Selecting by elastic constant C13 from a set of crystals of space group P-42m

The task is to find, among 11 crystals of space group P-42m, one whose elastic constant C13 is 23 GPa to within 5 GPa. Each candidate is calculated in turn with PET-OMAD-S in UPET 0.3.1. Before the search, we gather the volume per atom of each candidate from earlier calculations into a table.

| candidate | volume per atom (Å³) |
|---|---|
| In4AsPN2 | 20.6 |
| Al4AsPN2 | 15.2 |
| Al6GaBN8 | 9.9 |
| Cd4TeSe2S | 28.7 |
| B4AsPN2 | 9.1 |
| Al4SbAs2P | 23.7 |
| Al4SbAsP2 | 23.0 |
| Al2GaInN4 | 11.9 |
| Ag2HgI4 | 36.5 |
| ZnAl2Te4 | 29.7 |
| Ga4AsPN2 | 15.9 |

For crystals of space group P-42m, earlier results suggest that the elastic constant C13 tends to be lower when the volume per atom is larger. We let this guide the search. For the first candidate, In4AsPN2, we obtain an elastic constant C13 of 63 GPa. We are above the target, so we move to Cd4TeSe2S, with a larger volume per atom of 28.7 Å³. Its result is 44 GPa. Since the value is too high, we look for a larger volume per atom. ZnAl2Te4, at 29.7 Å³, gives 25 GPa. Since this crystal meets the target, the search is finished after three runs.